At which biaxial strain in the (010) plane does the strain normal to the plane of HfTiSi2Ge2 (F222) come to 1.379 %, within 0.200 %? Calculations with CHGNet 0.3.0 in the chgnet package answer this. Runs are available only at the following settings: -1.6, -0.8, +0.8 and +1.6 %.

Starting at −1.6 %, the calculation gives 1.820 %.

Status: too high. Because a crystal that is stretched in a plane usually gets thinner across it, the search moves to −0.8 %, which yields 0.885 %.

The results for the adjacent settings −1.6 % and −0.8 % enclose 1.379 %, yet each lies outside the tolerance. The closest result belongs to −1.6 % and amounts to 1.820 %. Joining the two results by a straight line gives an estimate of about −1.22 % for the target.